Tuning the density of ZnHgTeSe (P2) by biaxial strain in the (001) plane

The biaxial strain in the (001) plane giving a density of 8.064 g/cm³ ± 0.020 g/cm³ for ZnHgTeSe (P2) is sought. Runs are made with PBEsol in VASP 6.6.1. Only the settings -3, -1.5, 0, +1.5 and +3 % are available for calculation.

Run 1, at 0 %: 7.809 g/cm³. Because stretching a crystal usually lowers its density, and the value obtained so far is too low, the search was moved to -1.5 %. This run gave 7.930 g/cm³.

The last two runs, joined by a straight line, put the target near -3.2 %. At -3 %, the nearest available setting, 8.060 g/cm³ is obtained. The result lies within the tolerance of the target, so the search was ended after three runs.